**Search over pressure for the maximum zone-centre phonon frequency without LO shift of PtSn (NiAs type)**

At which pressure does PtSn (NiAs type) have a maximum zone-centre phonon frequency without LO shift of 190.6 cm⁻¹? Tolerance 1.0 cm⁻¹. Runs use PET-OMAD-S in UPET. We can compute at 0, 2, 4 and 6 GPa and at no other settings.

At 0 GPa the value is 187.0 cm⁻¹.

The first run used the setting at one end of the range. Its value was too low. Only settings on one side are left, so 2 GPa is next. It gives 193.2 cm⁻¹.

0 GPa and 2 GPa are neighbours, and the target of 190.6 cm⁻¹ falls between their results. Neither is close enough. The search ends without a match. Best is 2 GPa, at 193.2 cm⁻¹. Linear interpolation gives about 1.2 GPa for the target.